Finding the pressure that gives RbTe2Se6 (R-3m) a chosen mean nearest-neighbour distance

At which pressure does the mean nearest-neighbour distance of RbTe2Se6 (R-3m) come to 2.7440 Å, within 0.0020 Å? We answer this with rev-vdW-DF2 calculations in CP2K 2026.2. The available settings are 0, 1, 2 and 3 GPa. No others can be used.

The search begins at 3 GPa. This gives 2.7248 Å.
The value so far is too low. We know that pressure usually brings the atoms closer together. The next setting is therefore 2 GPa. It gives 2.7341 Å.
The linear estimate from the last two runs is about 0.9 GPa. We run the nearest setting, 1 GPa. The result is 2.7440 Å.
That lies within the tolerance. The search took three runs.